# Which of the crystals that contain hafnium has the wanted effective electron mass?

Our aim was to find a candidate among 8 crystals that contain hafnium with an effective electron mass within 0.050 mₑ of 1.413 mₑ. The calculations were done one crystal at a time in VASP 6.6.1 with PBEsol. The geometries were relaxed first, using PBE, and then kept fixed for these calculations.

We start from the band gaps of the candidates, which were calculated before:

\begin{tabular}{lrr}
\hline
candidate & structure & band gap (eV) \\
\hline
HfAl2PbO6 & Imm2 & 2.930 \\
ZrHf3O8 & Cmmm & 3.631 \\
HfO2 & P2\_1/c & 3.899 \\
HfGe5N8 & Pm & 1.497 \\
LiHf2AlO6 & Pmm2 & 2.127 \\
KYHf2O6 & Fm-3m & 2.538 \\
HfZn2SnO6 & R3 & 2.422 \\
ZrHfSi2O8 & Pm & 4.171 \\
\hline
\end{tabular}

To pick candidates, we used a trend from earlier results for crystals that contain hafnium. There, a larger band gap mostly comes with a larger effective electron mass.

The first candidate is KYHf2O6, and its effective electron mass comes out as 0.524 mₑ.

This is too low, so next we tried a crystal with a larger band gap: HfO2, whose band gap is 3.899 eV. It gives 1.443 mₑ.

Since this is within the tolerance of the target, we can stop here.